**Finding the biaxial strain in the (0001) plane that gives W4Se5S3 (P3m1) the wanted effective hole mass**

To find the biaxial strain in the (0001) plane that brings the effective hole mass of W4Se5S3 (P3m1) to 0.88 mₑ, within a tolerance of 0.02 mₑ, a sequence of LDA calculations was run with SIESTA. The structures had been optimised beforehand with PBE+D3(BJ), a different method from that of the present calculations. In practice this question can only be addressed at -2, -1, 0, +1 and +2 %, since these are the only settings at which runs are possible.

At −1 %, the initial calculation yields 0.97 mₑ.

This value is too high, and since a single run cannot show which direction to take, a second run is made at 0 %, giving 0.88 mₑ. Since this meets the target of 0.88 mₑ within the tolerance, the search ended here, having required two runs in all.